The question was which of 10 films that contain iridium would give a surface energy of 0.90 J/m², with a tolerance of 0.03 J/m². Candidates were calculated one after the other with CHGNet 0.3.0 in the chgnet package.

Before the search began, we collected the mean nearest-neighbour distance of each candidate from earlier calculations, as shown in the table.

\begin{tabular}{lrrr}
\hline
candidate & crystal structure & film & mean nearest-neighbour distance (Å) \\
\hline
Co2NiIr(110) & Pmmm & 8.4 Å & 2.4716 \\
CoNiIrSi6(100) & Imm2 & 3.8 Å & 2.2989 \\
Co3Ir2(001) & Immm & 6.5 Å & 2.4271 \\
Al2CoIr(110) & P4/mmm & 4.1 Å & 2.4749 \\
TiIrO4(100) & Cmmm & 12.8 Å & 1.9570 \\
Co3Ir(0001) & P6\_3/mmc & 6.2 Å & 2.4928 \\
IrWO4(100) & P-42\_1m & 6.9 Å & 1.9508 \\
PtIrSiGe(010) & P2\_1/m & 7.2 Å & 2.4010 \\
Mn3Ir(0001) & P6\_3/mmc & 6.0 Å & 2.5136 \\
Ni3IrSi2Ge2(100) & I4mm & 4.6 Å & 2.3939 \\
\hline
\end{tabular}

The choice of the next candidate followed earlier results for films that contain iridium, in which a larger mean nearest-neighbour distance was mostly accompanied by a higher surface energy.

First, Co2NiIr(110) was calculated, giving a surface energy of 1.45 J/m².

The result was above the target, and we moved to a smaller mean nearest-neighbour distance with CoNiIrSi6(100) (2.2989 Å), which gave 0.92 J/m².

This was the crystal in question, found after two runs.